This page tracks a search: what strain along [001] under uniaxial stress brings the volume per atom of ZrTi3N4 (C2/m) to 10.23 Å³, to within 0.01 Å³? The calculations use PBE in Quantum ESPRESSO 7.5. Only -1.5, -0.75, 0, +0.75 and +1.5 % are available as settings for the runs.

We begin with 0 %, which gives 10.27 Å³. The current value is too high. Physics tells us that stretching a crystal usually gives it more volume. On that basis we pick -0.75 % next and get 10.23 Å³. That is within the tolerance, so no further runs are needed.